Sought: the pressure at which AlFeO3 (R32) has a minimum direct gap of 0.705 eV, within 0.004 eV. Calculations with PBEsol in the unnamed plane-wave code. Runs are possible only at 0, 2, 4 and 6 GPa.

Starting at 0 GPa, the result is 0.786 eV. With the value from the extreme setting too high, the search moves inward to 2 GPa, which gives 0.759 eV. A straight line through the last two runs reaches the target at about 6.0 GPa. The nearest available setting, 6 GPa, gives 0.703 eV. That matches 0.705 eV within tolerance, and the search stops here, after three runs.